The density of crystals of space group P-43m and a search for a target value

Using VASP 6.6.1 with TM, the density is calculated for one candidate at a time, to find which of 11 crystals of space group P-43m has a value of 4.14 g/cm³, within 0.08 g/cm³.

The table below lists the known mean atomic mass for each of the candidates.

```
candidate	mean atomic mass (u)
MgCd3S4	61
Cu3AsSe4	73
Mg3ZnTe4	81
Sn7C	105
Zn3PbTe4	114
Mg3CdS4	39
Si4Ge3C	43
Zn3HgTe4	113
ZnPb3Te4	150
Mg3BeTe4	74
Mg3CdTe4	87
```

The choice of candidates was guided by a trend seen in earlier results for crystals of space group P-43m: those with a higher mean atomic mass mostly have a higher density. Starting with Mg3CdTe4, the density comes out as 4.32 g/cm³. This is too high, so the next candidate has a lower mean atomic mass: Mg3ZnTe4, with 81 u. It gives 4.23 g/cm³. The value is too high. The next choice is therefore Mg3BeTe4, which has a lower mean atomic mass of 74 u, and its result is 4.09 g/cm³. This is within the tolerance of the target, so this crystal is the one that was looked for.